Determination of the pressure at which Ga3AsN2 (R3) attains a prescribed volume per atom

Calculations with PBEsol, performed in VASP, are used to find the pressure that brings the volume per atom of Ga3AsN2 (R3) to 14.46 Å³ within 0.03 Å³. Only the settings 0, 1.5, 3 and 4.5 GPa could be sampled in the runs.

The search is started at 3 GPa, which yields 14.29 Å³. The last value was found to be too low. This points to the side of 0 GPa, because pressure lowers the volume per atom, and a value of 14.65 Å³ was obtained with that setting. The last two runs define a straight line that meets the target near 1.6 GPa. The closest setting that can be used is 1.5 GPa, which gives 14.47 Å³. Since the deviation from 14.46 Å³ is within the tolerance, this setting was accepted and the search was terminated after three runs.

For reference, the full sequence of runs is provided in the table that follows.

```
pressure (GPa)  volume per atom (Å³)
3                              14.29
0                              14.65
1.5                            14.47
```